The aim here is to find the strain along [100] under uniaxial stress at which Co3Cu3Sn2 (Pmm2) has a mean nearest-neighbour distance of 2.584 Å, to within 0.001 Å, using SevenNet-0 in SevenNet. The calculations are limited to a fixed set of settings, namely -2.4, -1.2, 0, +1.2 and +2.4 %.

A first calculation at 0 % yields 2.577 Å. The value is below the target. One run alone cannot tell us the direction, so we try +2.4 % next and obtain 2.559 Å. A linear estimate through the two most recent results points to about -0.9 %. At -1.2 %, the nearest setting available, we get 2.581 Å. That moved toward the target without reaching it, so the next run goes further, to -2.4 %, and gives 2.586 Å. Settings -2.4 % and -1.2 % are neighbours, and the target of 2.584 Å lies between their results. Both are outside the tolerance, so the search ends here without success. Of the two, -2.4 % is closer, at 2.586 Å. Joining the two results with a straight line suggests the target would be reached at about -1.9 %.